Which of the crystals of space group C2 has the required Debye temperature

Among 15 crystals of space group C2, which has a Debye temperature of 172.98 K, within 10.00 K? We calculate the Debye temperature for one candidate after another with PET-MAD-S 1.6+D3(BJ) in UPET 0.3.1. For each candidate, the volume per atom from earlier calculations is:

\begin{tabular}{lr}
\hline
candidate & volume per atom (Å³) \\
\hline
Zn4Ge2SnPbAs8 & 23.804 \\
Ga2Cu2SeS3 & 19.052 \\
Mg2Cd3HgTe6 & 34.051 \\
In2Cu2SeS3 & 21.622 \\
Sc2In2Sb3F3 & 24.893 \\
ZnCd2Te3 & 32.164 \\
Hf3Ge3N8 & 12.272 \\
Cd2CuAg3Ge2Te8 & 30.762 \\
AlGa3In2P6 & 21.658 \\
AlIn3Sb2P2 & 28.196 \\
Ga2In2SbAs2P & 25.783 \\
HfSi2Ge3N8 & 11.043 \\
V2AuSbO7 & 14.278 \\
TaNbP2 & 15.571 \\
Al2Ag2TeSe3 & 25.566 \\
\hline
\end{tabular}

Earlier results for crystals of space group C2 show that those with a larger volume per atom mostly have a lower Debye temperature. This guides the choice of the next candidate.

We begin with Al2Ag2TeSe3 and obtain 203.35 K.

The value exceeds the target, so the choice moves to a larger volume per atom. AlIn3Sb2P2 (28.196 Å³) gives 248.60 K.

Contrary to the expected trend, AlIn3Sb2P2 lies further from the target. The volume per atom alone does not decide the outcome, and we proceed. Since the value is above the target, ZnCd2Te3 follows, its volume per atom of 32.164 Å³ being larger. It returns 173.87 K.

The condition is satisfied, and the search is complete after three runs.